Biaxial strain in the (0001) plane as a means of adjusting the volume per atom of Ca3Ag3SbAsP (P-6)

Calculations with PBEsol in VASP 6.6.1 were used to find the biaxial strain in the (0001) plane at which Ca3Ag3SbAsP (P-6) has a volume per atom of 21.034 Å³, within 0.030 Å³. The accessible settings are restricted to -1, -0.5, 0, +0.5 and +1 %.

At +1 %, the first calculation gave 21.478 Å³. So far the result is too high. It is known that stretching a crystal usually gives it more volume. The search therefore moves to +0.5 %. There the value is 21.350 Å³. The last two runs define a straight line that meets the target at roughly −0.73 %. The nearest setting we could use was −0.5 %, and it gave 21.092 Å³. Since the last step moved toward the target without reaching it, we went on to −1 %. This gave 20.964 Å³. No available setting meets the tolerance. The results for −1 % and −0.5 %, two adjacent settings, lie on either side of 21.034 Å³. The better of these is −0.5 %, giving 21.092 Å³. Interpolating linearly between them, the target would be reached at about −0.73 %.

All runs are collected in the following table in chronological order.

| strain (%) | volume per atom (Å³) |
|---|---|
| 1 | 21.478 |
| 0.5 | 21.350 |
| −0.5 | 21.092 |
| −1 | 20.964 |